Which pressure puts the density of states near the Fermi level of Ca2LaPC (P4mm) where we want it

The question is at which pressure the density of states near the Fermi level of Ca2LaPC (P4mm) reaches 0.309 states/eV per atom, within 0.010 states/eV per atom. I answered it with PBEsol+SOC calculations in GPAW 26.7.0. The crystal structures were relaxed beforehand with r2SCAN, not with the method used for these values. The settings available are 0, 2, 4 and 6 GPa. No other values can be run.

The run at 0 GPa is the starting point, and it yields 0.087 states/eV per atom. Too low on the first try, and that try was already at one end of the range. So the remaining candidates all lie on one side, and the next run uses 2 GPa, giving 0.107 states/eV per atom. The direction was right, but the change was too small. Going further, to 4 GPa, gives 0.290 states/eV per atom.

That step went the right way but not far enough, so the next run is further on, at 6 GPa. It gives 0.314 states/eV per atom. That is within the tolerance, so the search stops here. For exactly 0.309 states/eV per atom, interpolation between the runs gives about 5.58 GPa.